For NaGaS2 (I-42d), the share of Na replaced by Li is sought that brings the lattice parameter c to 9.104 Å, within 0.060 Å, using PET-MAD-S 1.6 calculations in UPET 0.3.1. Only the settings 0, 25, 50, 75 and 100 % can be computed.

The first run, at 100 %, gives 10.334 Å. An extreme setting was tried first and returned a value above the target. The search continues on the one side left, with 75 %, which gives 10.158 Å. The step helped but did not reach the target. A run further on, at 50 %, yields 9.856 Å. Still short of the target after a step in the right direction. Going on to 25 % gives 9.464 Å. A straight line through the last two runs reaches the target at about 2 %. The nearest available setting, 0 %, gives 9.078 Å. That result meets the target of 9.104 Å within the tolerance. The search stops after five runs.